We seek the pressure at which SrCaHf2O6 (P4/mmm) attains a lattice parameter a of 4.0479 Å to within 0.0040 Å, determining it through MACE-MPA-0 calculations in MACE 0.3.16. Calculations are available only at 0, 2.5, 5 and 10 GPa, so the answer has to be drawn from these settings.

At 0 GPa, the initial calculation yields 4.1219 Å. The result so far was too high, and since pressure usually shortens the lattice parameters, the next run used 2.5 GPa, which gave 4.1020 Å. Linear estimation from the two most recent results places the target near 9.3 GPa. The closest setting on offer is 10 GPa, where the result is 4.0494 Å. This value is within the tolerance of the target, so no further runs were needed, and the search was complete after three runs.

Each of the calculations discussed above is listed in the table that follows, in the order in which it was run.

| pressure (GPa) | a (Å) |
|---|---|
| 0 | 4.1219 |
| 2.5 | 4.1020 |
| 10 | 4.0494 |